Using r2SCAN in the unnamed code, we calculate the effective hole mass of 14 crystals that contain silicon one by one until a value of 1.76 mₑ, within 0.06 mₑ, is found.

Earlier calculations provide the minimum direct gap for every candidate. These values are collected below.

```
candidate    structure  minimum direct gap (eV)
Si3SnO8           P2/m                     3.95
Si3GeO8           C2/m                     4.90
Si4GeC5          I-4m2                     1.94
Zn2SiGeSb4         I-4                     0.50
SiC3O8              C2                     7.60
SiSn               R3m                     0.68
HfSiGeSnO8        Imm2                     2.76
LaNbSiGeO8       I-4m2                     2.99
ZnCu2SiSeS3         Cm                     1.44
CuSiAsS            R3m                     0.62
Mg2SiSnN4          I-4                     2.96
CdSiP2           I-42d                     1.60
Ag2SiSe3        Cmc2_1                     1.25
CdAgAuSiS4         I-4                     1.06
```

For crystals that contain silicon, earlier results indicate that the effective hole mass is mostly larger when the minimum direct gap is larger. The search makes use of this.

We start with CdSiP2, which gives 0.29 mₑ. This is too low, so a crystal with a larger minimum direct gap comes next: SiC3O8, whose minimum direct gap is 7.60 eV. It gives 1.79 mₑ. No further crystals need to be examined, since this one meets the target within the tolerance.